# Identification of a crystal with the required phonon-limited resistivity at 300 K among crystals that contain tungsten

The phonon-limited resistivity at 300 K is calculated with r2SCAN in the unnamed plane-wave code for one candidate at a time, until one of 15 crystals that contain tungsten gives 26 μΩ cm within 1 μΩ cm.

The Drude plasma energy of each candidate is known from earlier calculations and is listed below.

\begin{tabular}{lr}
\hline
candidate & Drude plasma energy (eV) \\
\hline
TaNbRuW (F-43m) & 3.5 \\
PtWGe2 (Heusler) & 5.1 \\
NbW2 (I4/mmm) & 6.9 \\
WP (WC type) & 6.0 \\
Ta2RuW (P4/mmm) & 4.1 \\
WN (Cm) & 2.3 \\
Zr3WSi2 (Fmm2) & 3.7 \\
IrWGe2 (Heusler) & 5.7 \\
WMoC (P3m1) & 6.8 \\
Ta3W (Fm-3m) & 8.4 \\
VW (CsCl type) & 7.8 \\
TaW2CN2 (Cm) & 4.5 \\
WMoSi4 (P4/mmm) & 2.5 \\
RuW (Cmmm) & 4.7 \\
Ta2WN3 (Amm2) & 4.3 \\
\hline
\end{tabular}

The choice is guided by a trend seen in earlier results for crystals that contain tungsten: as the Drude plasma energy rises, the phonon-limited resistivity at 300 K mostly falls.

For RuW, the first candidate, the phonon-limited resistivity at 300 K comes out as 15 μΩ cm.

Too low. A lower Drude plasma energy is chosen next, that of WN (2.3 eV), which yields 26 μΩ cm.

The crystal sought is thus identified after two runs.